## LiPtRhBi (F-43m): choosing the pressure to reach a target volume per atom

The question here is at which pressure the volume per atom of LiPtRhBi (F-43m) reaches 15.65 Å³, within 0.05 Å³. We answer it with PBEsol calculations in Quantum ESPRESSO 7.5. We can run the calculation at 0, 3, 6 and 9 GPa, and at no other setting.

Our starting point is 0 GPa, which gives 16.31 Å³. The result so far is too high, and pressure lowers the volume per atom. On that basis the search continues with 3 GPa, which returns 15.96 Å³. From the last two runs, a linear estimate gives about 5.7 GPa. At 6 GPa, the nearest available setting, the result is 15.64 Å³. That is close enough to the target of 15.65 Å³, and the search stops after three runs.